Here we search among 12 point defects in crystals that contain oxygen for one with a change in volume per atom of 4.4 %, within 0.2 %. Each candidate is calculated in turn with MACE-MPA-0 in MACE. The table below gives the distance to the site's neighbours for each candidate, as obtained in earlier calculations.

```
candidate,crystal structure,defect,mean distance to neighbours (Å)
SrTiO3,I4/mcm,"Br-doped, cell of 40 atoms",2.43
TiSiO4,P-6m2,"Al-doped, cell of 36 atoms",1.75
AlRuO4,P2_1/c,"N-doped, cell of 36 atoms",2.01
SiGeN2O,Cm,"P-doped, cell of 30 atoms",2.17
LiTaO3,Cmcm,16.7% F,2.74
Zr2HfTiO8,I-4,"Bi-doped, cell of 48 atoms",2.26
Zr3HfO8,I-42m,16.7% Y,2.29
ZrHf3O8,P1,"P-doped, cell of 24 atoms",2.42
ZrSO,P4/nmm,"Se-doped, cell of 24 atoms",2.95
Sc2Si2O7,C2/m,"Sn-doped, cell of 55 atoms",2.13
GaInCu2O4,P-3m1,"Si-doped, cell of 32 atoms",1.84
MgZnO2,P3m1,"Ag-doped, +3% biaxial strain in the (0001) plane, cell of 36 atoms",2.28
```

To choose the next candidate, we rely on a trend seen in earlier results for point defects in crystals that contain oxygen: a larger distance to the site's neighbours mostly comes with a larger change in volume per atom.

We start with N-doped AlRuO4, which gives 0.7 %.

The value is too low. Ag-doped MgZnO2 has a larger distance to the site's neighbours, namely 2.28 Å, so it comes next, giving 1.0 %.

Since this falls short, the next candidate should have a larger distance to the site's neighbours. We take Br-doped SrTiO3, with 2.43 Å, and get 4.3 %.

Its value matches the target of 4.4 % within the tolerance, so this is the crystal the search was meant to find.